In this example we have 9 crystals of space group Immm and want to find one whose transverse speed of sound is 1.5 km/s, within 0.1 km/s. The transverse speed of sound is calculated for one candidate at a time, using PET-OMAD-S in UPET. Earlier calculations have already provided the volume per atom for every candidate, as shown in the table below.

```
candidate   volume per atom (Å³)
HfTa6C7                   11.093
GaBSbAs                   18.051
RbO                       21.681
VPt2                      14.151
Sc5In2N7                  11.549
TaPd2                     15.283
Zr3Hf2C2N3                11.983
Ti3C2N                     9.666
Sr2CuO3                   14.182
```

For crystals of space group Immm, earlier results suggest that a larger volume per atom usually goes together with a lower transverse speed of sound. This gives us a useful hint about which candidate to try next.

Our first choice is Ti3C2N. Its transverse speed of sound turns out to be 5.7 km/s. Since the result is too high, the next candidate should have a larger volume per atom. RbO, at 21.681 Å³, gives 1.4 km/s. That is close enough to 1.5 km/s, which makes this crystal the one we wanted. We needed two runs to find it.